For NbWS4 (Cm), we look for the shear strain between [001] and [010] that gives a mean nearest-neighbour distance of 2.4128 Å within 0.0006 Å. The mean nearest-neighbour distance is calculated with PBE+D3(BJ), using GPAW 26.7.0. The available settings are 0, +1.8, +3.6 and +5.4 %. Values between them cannot be run.

The first setting tried is 0 %, which gives 2.4173 Å. The result of the first run, made at the edge of the range of settings, was above the target. This leaves settings on one side only. Of these, +1.8 % is run next, with the result 2.4142 Å. The target is not yet reached, but the direction is correct. The next setting is +5.4 %, which gives 2.4069 Å. Between +1.8 % and +5.4 % the result passes the target. The run at +3.6 %, inside this range, gives 2.4110 Å. No available setting meets the tolerance. The settings +1.8 % and +3.6 % are neighbours, and the target of 2.4128 Å falls between their results. Of these, +1.8 % comes closest, with 2.4142 Å. Linear interpolation between them places the target at about +2.6 %.